Finding the biaxial strain in the (001) plane that gives GaB2PN2 (I-4m2) the wanted density

For GaB2PN2 (I-4m2), the density is to be brought to 4.24 g/cm³, within 0.01 g/cm³, by varying the biaxial strain in the (001) plane. Calculations with r2SCAN in VASP supply the values. Results can be obtained at 0, +1.2, +2.4 and +3.6 %, but not at intermediate settings.

The search begins at 0 %, which gives 4.31 g/cm³. The current result is too high, and stretching a crystal usually lowers its density. This points to +2.4 % as the next setting. The run there gives 4.18 g/cm³.

A linear estimate from the last two results puts the target near +1.3 %. The closest setting available, +1.2 %, gives 4.24 g/cm³. The search ends here, after three runs. The result is within the tolerance.